### Strain along [110] under uniaxial stress as a means of setting the minimum direct gap of ScInN2 (P4/mmm)

This section determines the strain along [110] under uniaxial stress at which ScInN2 (P4/mmm) attains a minimum direct gap of 1.19 eV, within 0.01 eV, using G0W0@PBE calculations carried out in VASP. For the structures themselves, a prior relaxation with r2SCAN was used. Calculations are available at -1, -0.5, 0, +0.5 and +1 % and at no other settings.

A first calculation is made at +0.5 % and returns 1.21 eV. The value exceeds the target, but one run alone does not reveal which way the setting should change. A second run at 0 % gives 1.23 eV. The linear estimate from the last two runs is about +1.00 %, and the nearest available setting, +1 %, yields 1.18 eV. The target of 1.19 eV is thereby met within the tolerance, after three runs in all.

The complete sequence of runs, as carried out, is summarised in the following table.

| strain (%) | minimum direct gap (eV) |
|---|---|
| 0.5 | 1.21 |
| 0 | 1.23 |
| 1 | 1.18 |